### Searching crystals that contain copper for a given formation energy

The task is to find, among 11 crystals that contain copper, one whose formation energy is -1.111 eV/atom to within 0.080 eV/atom. Each candidate is calculated separately with PBEsol in ABINIT 10.8.3.

Below, each candidate is listed with its mean atomic mass, which is known beforehand.

```
candidate,structure,mean atomic mass (u)
BaGaCuP2,I-4m2,66.51
LiCuO,Cmcm,28.83
AlCuAu,half-Heusler,95.83
BeCuSn2As4,I-4,76.21
CuRh,WC type,83.23
K3Cr2CuO8,P-3m1,29.49
CuPSe,Pnma,57.83
ScAlCu2O4,P2/m,32.88
ScCuGe,P-62m,60.38
Cs2K3CuTeO2,P-4m2,67.36
NbCuO3,R-3c,40.89
```

Among crystals that contain copper, a higher mean atomic mass mostly goes with a higher formation energy, according to earlier results. We use this to choose the next candidate. We begin with AlCuAu. Its formation energy comes out as -0.105 eV/atom. To bring the value down, we pick a crystal whose mean atomic mass is lower: Cs2K3CuTeO2, at 67.36 u. The result is -1.049 eV/atom. Its value matches the target of -1.111 eV/atom within the tolerance, and the search stops after two runs.